Which of these 10 crystals that contain silicon has a maximum zone-centre phonon frequency without LO shift of 511.44 cm⁻¹, within 20.00 cm⁻¹? We calculate the maximum zone-centre phonon frequency without LO shift for one candidate at a time, using rev-vdW-DF2 in CP2K. Each candidate's volume per atom is known from earlier calculations, as shown in this table:

```
candidate              volume per atom (Å³)
SiGe (P3m1)                            22.0
PdPtSi (half-Heusler)                  15.6
SiSn (wurtzite)                        28.2
SiSn (zinc blende)                     28.1
SiC (zinc blende)                      10.4
Ti2Si (R-3m)                           17.3
ZrSiN2 (P4/mmm)                        11.4
SnSiO4 (Cmmm)                          10.2
SiGe2 (I-4m2)                          22.7
Ca2SiO4 (I4/mmm)                       10.8
```

Earlier results tell us something useful about crystals that contain silicon: when the volume per atom is larger, the maximum zone-centre phonon frequency without LO shift is mostly lower. This guides which candidate we pick. We begin with Ti2Si, and the result is 406.67 cm⁻¹. The value is below the target. We move to a smaller volume per atom and pick ZrSiN2, with 11.4 Å³, which gives 509.32 cm⁻¹. So this is the crystal we were looking for, and the search stops here after two runs.